**Strain along [010] under uniaxial stress required for a specified mean nearest-neighbour distance in TiSi (Pnma)**

Objective: find the strain along [010] under uniaxial stress at which the mean nearest-neighbour distance of TiSi (Pnma) reaches 2.4835 Å, within 0.0005 Å. Method: PET-OMat-S calculations in UPET. The accessible settings are limited to -1, -0.5, 0, +0.5 and +1 %.

Run 1 at 0 %: 2.4872 Å. Value so far: too high. Known behaviour: stretching a crystal usually moves its atoms apart. Next setting: -0.5 %, result 2.4846 Å. The last step went in the right direction but not far enough. The next run is at -1 %, further on. It gives 2.4821 Å. The results for the adjacent settings -1 % and -0.5 % enclose 2.4835 Å, yet each lies outside the tolerance. The closest result belongs to -0.5 % and amounts to 2.4846 Å. Joining the two results by a straight line gives an estimate of about -0.72 % for the target.